Which of 9 crystals of space group C2/m that contain oxygen has a minimum direct gap of 2.30 eV, to within 0.08 eV? We calculate the minimum direct gap for one candidate at a time, using vdW-DF2 in SIESTA. The crystal structures used here had been relaxed beforehand with another method, PBEsol. The table below gives the mean atomic mass of each candidate, which is known in advance.

```
candidate	mean atomic mass (u)
Ga2O3	37.49
AlGaO3	28.94
ZrSiGe2O8	32.71
HfSiGe2O8	39.99
SiGe2SnO8	35.00
Al2Ga2SnO8	33.85
Mg5ZnO6	23.57
In2Ge2O7	44.26
In2O3	55.53
```

Earlier results for crystals of space group C2/m that contain oxygen show that mean atomic mass and minimum direct gap mostly move in opposite directions, so that a higher mean atomic mass tends to go with a smaller value of minimum direct gap. We use this to guide the choice among the candidates.

For AlGaO3, our first candidate, the result is 3.67 eV.

Since the result is too high, we choose In2Ge2O7, whose mean atomic mass of 44.26 u is higher. The calculation gives 1.83 eV.

If the last two results are joined by a straight line, the target falls at a mean atomic mass of about 40.35 u. The remaining candidate closest to this is HfSiGe2O8, with 39.99 u, and we find 2.21 eV.

A linear estimate from the last two points places the target at a mean atomic mass of roughly 38.98 u. We therefore take Ga2O3 (37.49 u), the nearest of those left, and obtain 2.25 eV.

The result meets the condition, so this is the crystal sought, found after four runs.